Thickness of a film with (100) faces and the minimum direct gap of Ag3AsS4 (Pmn2_1)

This section asks one question. What thickness of a film with (100) faces gives Ag3AsS4 (Pmn2_1) a minimum direct gap of 1.539 eV, within 0.030 eV? Runs with MS0 in VASP settle it. The geometries come from an earlier relaxation with HSE06. We can compute results at 3.9, 7.7, 11.6 and 15.5 Å, and at no other setting.

The search begins at 7.7 Å, with a result of 1.936 eV. This is too high. One run does not show which way to go. So a second run is made at 3.9 Å. It gives 2.090 eV. The last step went the wrong way. So the next run is at 11.6 Å, on the other side. It gives 1.540 eV. This meets the target of 1.539 eV within the tolerance. The search ends after three runs.